Density of Nb2NiWMo4 (P4/mmm) as a function of biaxial strain in the (001) plane

The search described here concerns the biaxial strain in the (001) plane at which the density of Nb2NiWMo4 (P4/mmm) attains 10.635 g/cm³, allowing a deviation of 0.009 g/cm³. It relies on calculations with PET-MAD-S 1.6, run in UPET. Only the settings 0, +0.5, +1 and +1.5 % are accessible to calculation.

The search begins at 0 %, where the result is 10.760 g/cm³. The result so far is too high. The relation that stretching a crystal usually lowers its density determines the side on which the search continues, and the calculation at +0.5 % yields 10.700 g/cm³. According to a linear estimate from the last two runs, the target lies at about +1.04 %. The calculation is carried out at +1 %, the nearest available setting, and produces 10.641 g/cm³. The target is thereby reached within the tolerance, and the search closes after three runs.